## Finding the biaxial strain in the (010) plane that gives VNiPt (Imm2) a chosen Fermi velocity

This entry seeks the biaxial strain in the (010) plane at which VNiPt (Imm2) has a Fermi velocity of 3.84 ×10⁵ m/s. A deviation of 0.02 ×10⁵ m/s is accepted. The runs use PBEsol in SIESTA 5.4.2. Before these calculations, all structures were relaxed with PBE. The permitted settings are -3.6, -2.4, -1.2 and 0 %. Runs at other settings are not possible.

Run one is at 0 %. It gives 3.49 ×10⁵ m/s. The opening run used the extreme setting at one end. Its value lay below the target. The remaining candidates all lie on one side of it. Of these, -2.4 % comes next. It yields 3.84 ×10⁵ m/s. The tolerance is met. The search is complete after two runs.